Task: among 9 crystals of space group P2, find one with a minimum direct gap of 4.10 eV, within 0.10 eV. I compute one candidate at a time, using mBJ in VASP 6.6.1. The geometries come from an earlier r2SCAN relaxation.

The table gives the known mean atomic mass of every candidate.

\begin{tabular}{lr}
\hline
candidate & mean atomic mass (u) \\
\hline
YTaNbAlO8 & 43.14 \\
ZrTiGe2O8 & 34.36 \\
ZnCdW2O8 & 56.12 \\
HfSn3O8 & 55.22 \\
YScTaNbO8 & 44.64 \\
YTaNbInO8 & 50.46 \\
TiSiGeO6 & 27.18 \\
HfSiGeO6 & 41.69 \\
ZrSiGeO6 & 31.99 \\
\hline
\end{tabular}

My choice follows earlier results for crystals of space group P2, in which the minimum direct gap is mostly smaller where the mean atomic mass is higher.

First candidate: YScTaNbO8. Result: 4.64 eV.

The result is above the target, so the next pick has a higher mean atomic mass. That is YTaNbInO8, with 50.46 u, and it gives 4.60 eV.

That is above the target. Next is HfSn3O8, with a higher mean atomic mass of 55.22 u. Result: 4.17 eV.

This crystal fits, which ends the search.